Here, 9 crystals that contain aluminium are candidates. One of them should have a band gap of 5.572 eV, within 0.100 eV. The candidates are calculated one by one with HSE06@PBE, using GPAW. A separate method, PBEsol, was used earlier to relax the structures. For each candidate, the mean atomic mass is known in advance. The values are as follows.

```
candidate           mean atomic mass (u)
AlBiSe3 (R3c)                       94.6
Al2Ga2AsP3 (Pm)                     45.2
Al3Ga3InP7 (Cm)                     44.4
AlGa5As2P4 (Cm)                     54.1
LaAl2BiO6 (P4/nbm)                  49.8
Al2Ga4SbP5 (Cm)                     50.8
Al4GaBi3O12 (R3)                    49.8
LaAlO3 (Imma)                       42.8
AlIn3O6 (R32)                       46.7
```

For crystals that contain aluminium, earlier results indicate that a higher mean atomic mass mostly goes with a smaller band gap. The candidates are chosen with this in mind.

The first candidate is Al2Ga4SbP5. Its band gap comes out as 1.270 eV.

The result is too low. A lower mean atomic mass is therefore sought. LaAlO3 is chosen (42.8 u), and it gives 5.592 eV.

The target of 5.572 eV is met by this crystal. The search stops here.